Finding a crystal with a given Young's modulus among crystals that contain phosphorus

The question was which of 11 crystals that contain phosphorus has a Young's modulus of 102.01 GPa, within 7.00 GPa. The Young's modulus was calculated with MACE-MPA-0 in MACE, for one candidate at a time. From earlier calculations, the following values of volume per atom are available for the candidates:

| candidate | structure | volume per atom (Å³) |
|---|---|---|
| Na3PSe2S2 | Cc | 23.77 |
| Al6As3P2N | P3m1 | 20.33 |
| Nb2As3P | C2/m | 17.59 |
| TaNb2P3 | Cmmm | 15.86 |
| Ca4SbPO | Amm2 | 24.25 |
| Nb8AsP7 | C2 | 15.77 |
| Ga5P4N | R3m | 19.01 |
| LaCuPO | R-3m | 17.48 |
| Al3In2As3P2 | Cm | 24.44 |
| Al5AsP3N | R3m | 19.07 |
| AlGa2As2P | C2 | 22.58 |

The candidates were chosen with the help of earlier results for crystals that contain phosphorus, in which a larger volume per atom mostly goes together with a lower Young's modulus.

The first calculation was done for Na3PSe2S2 and gave a Young's modulus of 18.87 GPa.

To bring the result up, Al6As3P2N was taken next, as its volume per atom of 20.33 Å³ is smaller. It gave 74.79 GPa.

By a linear estimate through the last two results, the target lies at a volume per atom of about 18.66 Å³. Among the remaining candidates, Ga5P4N is closest, at 19.01 Å³, and gave 101.06 GPa.

A value of 101.06 GPa was obtained for Ga5P4N, which meets the target of 102.01 GPa. Three runs were needed in all.